The goal is a density of 2.18 g/cm³ for AlAsO4 (I-4), within 0.03 g/cm³. The setting varied is the share of As replaced by P. Calculations use MACE-MPA-0+D3(BJ) in MACE 0.3.16. Only the settings 0, 25, 50, 75 and 100 % are available for runs.

Run one uses 75 %. It yields 2.36 g/cm³.

The result lies above the target. The direction of change is not yet known. The next run, at 100 %, gives 2.20 g/cm³. This value lies within the tolerance. The search is complete after two runs.